At which biaxial strain in the (100) plane does the mean nearest-neighbour distance of Fe2PbAs2H2O10 (C2/m) reach 1.611 Å, within 0.001 Å? Calculations with PBE in VASP 6.6.1 answer this. Each candidate setting must come from this list: -3, -2, -1 and 0 %.

At 0 %, the calculation returns 1.633 Å. The value so far is too high. Since stretching a crystal usually moves its atoms apart, the next run moves to −1 %, which gives 1.629 Å. We continue in the same direction to −3 % and obtain 1.612 Å. That is within the tolerance, so the search stops here.

For reference, the table gathers all of these runs in the order they happened.

| strain (%) | mean nearest-neighbour distance (Å) |
|---|---|
| 0 | 1.633 |
| −1 | 1.629 |
| −3 | 1.612 |